**Matching the mean nearest-neighbour distance of BN (P-6m2) to a target through the strain along [1-100] under uniaxial stress**

Using VASP and r2SCAN+rVV10, we sought the strain along [1-100] under uniaxial stress at which the mean nearest-neighbour distance of BN (P-6m2) comes to 1.448 Å, with a tolerance of 0.001 Å. The possible settings are 0, +1, +2 and +3 %, and no others.

First result: 1.445 Å, at 0 %. The value so far is too low. Since stretching a crystal usually moves its atoms apart, the next setting is +1 %, which gives 1.448 Å. This lies close enough to the target of 1.448 Å, and the search is complete after two runs.